The task here is to find the biaxial strain in the (010) plane at which Ca3In2As4 (Pnnm) has a mean nearest-neighbour distance of 2.762 Å, allowing 0.004 Å either way. The calculations use MACE-MPA-0 in MACE 0.3.16. I can only run the calculation at the following settings: -3, -1.5, 0, +1.5 and +3 %.

The first run, at 0 %, gives 2.793 Å. My result is too high at this point. Since stretching a crystal usually moves its atoms apart, the next setting should be -1.5 %. It gives 2.773 Å. If I draw a straight line through the last two results, it meets the target near -2.3 %. I run the closest available setting, -3 %, and obtain 2.755 Å. The search ends without a match. -3 % and -1.5 % are neighbouring settings whose results bracket 2.762 Å, yet both miss the tolerance. I report -3 % as the closest, at 2.755 Å, and a linear interpolation puts the target near -2.4 %.